## On the strain along [111] under uniaxial stress at which AlP (zinc blende) attains a prescribed band gap

To find the strain along [111] under uniaxial stress that brings the band gap of AlP (zinc blende) to 1.35 eV within 0.01 eV, a series of PBEsol calculations was run in VASP. Calculations are, however, available only at 0, +1.2, +2.4 and +3.6 %, so the answer must be drawn from these settings alone.

Starting at +1.2 %, one obtains 1.42 eV.

To learn how the value responds, a second calculation is carried out at +3.6 %, the first having come out too high. It yields 1.32 eV.

Taking the last two results to lie on a straight line gives an estimate of about +2.9 %, and the run is made at the nearest available setting, +2.4 %. It gives 1.37 eV.

The search ends without success. Settings +2.4 % and +3.6 % are adjacent and bracket the target of 1.35 eV, yet both results fall outside the tolerance. Of these, +2.4 % comes closest, giving 1.37 eV, and a straight line between the two results would meet the target at roughly +2.9 %.